Selecting from crystals of space group R3m that contain nitrogen by minimum direct gap

Of 10 crystals of space group R3m that contain nitrogen, which reaches a minimum direct gap of 1.51 eV (tolerance 0.09 eV)? Each candidate is calculated in turn with mBJ in VASP 6.6.1. Before these calculations, each structure was relaxed with PBEsol.

Known in advance for all candidates: the mean atomic mass.

```
candidate,mean atomic mass (u)
Al2Ga2InN5,37.8
MgGeN2,31.2
InBN2,38.4
ScAlN2,25.0
Ge2SiN4,32.8
AlBAsN,31.7
ScBN2,20.9
AlGaIn2N4,47.8
ScGaN2,35.7
Al2GaIn2N5,42.3
```

Earlier results for crystals of space group R3m that contain nitrogen show that a higher mean atomic mass mostly goes with a smaller minimum direct gap. This guides the choice of the next candidate.

1. The first candidate, AlGaIn2N4, gives 1.29 eV.
2. A lower mean atomic mass should raise the result. Candidate InBN2 (38.4 u) gives 1.55 eV.

This crystal meets the target within tolerance, found after two runs. End of search.